Finding the strain along [001] under uniaxial stress that sets the mean nearest-neighbour distance of InH2F (P4/mmm)

We ask at which strain along [001] under uniaxial stress the mean nearest-neighbour distance of InH2F (P4/mmm) reaches 1.9449 Å, within 0.0006 Å. r2SCAN calculations in VASP 6.6.1 answer this. Calculations are available only at -1.5, -0.75, 0, +0.75 and +1.5 %.

A first run at 0 % yields 1.9435 Å. The current result is too low. It is known that stretching a crystal usually moves its atoms apart. The search therefore moves to +1.5 %, which gives 1.9495 Å. Runs at 0 % and +1.5 % bracket the target. We try +0.75 %, between them, and obtain 1.9467 Å. Between the neighbouring settings 0 % and +0.75 %, the result passes through the target of 1.9449 Å. Neither setting is within the tolerance. The nearest result is 1.9435 Å at 0 %. By linear interpolation, the target would be reached at about +0.33 %.